Screening of crystals that contain indium with respect to maximum zone-centre phonon frequency without LO shift

Which of 9 crystals that contain indium has a maximum zone-centre phonon frequency without LO shift of 167.8 cm⁻¹, within 20.0 cm⁻¹, was determined by calculating the maximum zone-centre phonon frequency without LO shift of the candidates one by one with PBEsol in GPAW 26.7.0. Earlier calculations provide the mean nearest-neighbour distance for every candidate. These values are given below.

| candidate | structure | mean nearest-neighbour distance (Å) |
|---|---|---|
| InAuAs2 | P4/mmm | 2.685 |
| Ga3In2SbAs4 | Cm | 2.511 |
| AlInO3 | R3c | 1.938 |
| AlInCu2O4 | P-3m1 | 1.902 |
| LiIn | CsCl type | 2.892 |
| HfIn | CsCl type | 3.012 |
| In2SnF6 | Fm-3m | 2.216 |
| AlInCO | P6_3mc | 1.982 |
| In3Sb2As | I-4m2 | 2.734 |

The choice of the next candidate was based on earlier results for crystals that contain indium, according to which a larger mean nearest-neighbour distance is mostly accompanied by a lower maximum zone-centre phonon frequency without LO shift.

1. Initially, AlInO3 was calculated, and its maximum zone-centre phonon frequency without LO shift was found to be 677.2 cm⁻¹.
2. The value being above the target, the next candidate was In3Sb2As, which has a larger mean nearest-neighbour distance (2.734 Å). It gave 195.7 cm⁻¹.
3. The result lay above the target. Accordingly, a candidate with a larger mean nearest-neighbour distance was selected, namely LiIn (2.892 Å), which gave 307.1 cm⁻¹.
4. The value for LiIn runs against the assumed trend and lies further from the target, which shows that more than the mean nearest-neighbour distance is involved. Further candidates were considered. As the value was too high, HfIn was taken next because of its larger mean nearest-neighbour distance of 3.012 Å. A value of 149.8 cm⁻¹ was obtained.

This crystal matches the target of 167.8 cm⁻¹ within the tolerance and was accordingly taken as the result of the search.